## Screening crystals that contain lutetium for a target maximum atomic spin moment

Among 8 crystals that contain lutetium, we search for one with a maximum atomic spin moment of 0.88 μB, within 0.10 μB. Candidates are calculated one at a time with PBE in CP2K.

Each candidate's density of states near the Fermi level, as obtained in earlier calculations, is given in the table.

```
candidate,DOS within 0.2 eV of the Fermi level (states/eV per atom)
LaLu2TiO6 (P3m1),0.193
LuScMn2O6 (P-3m1),0.092
LuNi5 (P6/mmm),0.958
LuMnAg2O4 (C2/m),0.142
LuCo3P2 (P6/mmm),0.599
LuNiAg2O4 (C2/m),0.198
NaLuVO4 (I4mm),0.520
LuFeBiO (P4/nmm),0.266
```

The choice is guided by earlier results for crystals that contain lutetium: where the density of states near the Fermi level is higher, the maximum atomic spin moment is mostly smaller.

1. The search begins with LuCo3P2, at 0.10 μB.
2. To raise the result, NaLuVO4 is chosen for its lower density of states near the Fermi level of 0.520 states/eV per atom. It gives 0.86 μB.

The result is within tolerance, and the search ends with this crystal after two runs.